### Searching crystals of space group Cm for a target bulk modulus

Which of 12 crystals of space group Cm had a bulk modulus of 63 GPa, within 5 GPa? To find out, we calculated the bulk modulus of one candidate at a time, using MACE-MPA-0+D3(BJ) in MACE.

The following table shows the volume per atom for each candidate, taken from earlier calculations.

| candidate | volume per atom (Å³) |
|---|---|
| MnCdSe2 | 26.932 |
| TaNb2P3 | 15.056 |
| Ga6SbAsP4 | 21.859 |
| Cd3HgBr3Cl5 | 27.088 |
| W4MoS10 | 17.640 |
| Zr2SeS3 | 22.733 |
| AlGa5As6 | 22.835 |
| Ga2TeSe | 26.914 |
| Zn4TeSe3 | 24.120 |
| LuAl3O6 | 10.794 |
| In3BiTe5Se | 30.162 |
| Bi3Sb3Te6SeS2 | 30.376 |

Our choice was guided by earlier results for crystals of space group Cm. In those, a larger volume per atom had mostly come with a lower bulk modulus.

The search started with AlGa5As6. The calculation gave 77 GPa. Too high. We moved to a crystal with a larger volume per atom and chose Zn4TeSe3, at 24.120 Å³. Its result was 60 GPa. Since this matched the target of 63 GPa closely enough, we had found the crystal we wanted.